## Search over pressure for a target lattice parameter a of AlB7N8 (Imm2)

Calculations with PBE+D3(BJ), performed in VASP, were used to establish at which pressure the lattice parameter a of AlB7N8 (Imm2) came to 2.5582 Å within a tolerance of 0.0009 Å. Only the settings 0, 2, 4 and 8 GPa were accessible to the calculations.

The initial setting was 4 GPa, for which 2.5670 Å was obtained.
The current value was too high, and because pressure usually shortens the lattice parameters, the search turned to the side this implied. At 8 GPa the result was 2.5583 Å.
This met the target of 2.5582 Å within the tolerance, and no further runs were made.